We want the thickness of a hydrogen-capped film with (100) faces at which Si3Sn (P2/m) has a band gap of 1.97 eV, give or take 0.06 eV. The runs below use HSE06@PBE in GPAW 26.7.0. Before these calculations, the structures had been relaxed with a different method, r2SCAN. The choice is limited to 5.7, 11.4, 17.1 and 22.8 Å, so any answer has to be one of those.

I started at 11.4 Å, which gives 1.15 eV.

This falls short of the target. To find out which way to move, the next run is at 5.7 Å, and it comes out at 1.98 eV.

That meets the target within the tolerance, and the search ends here.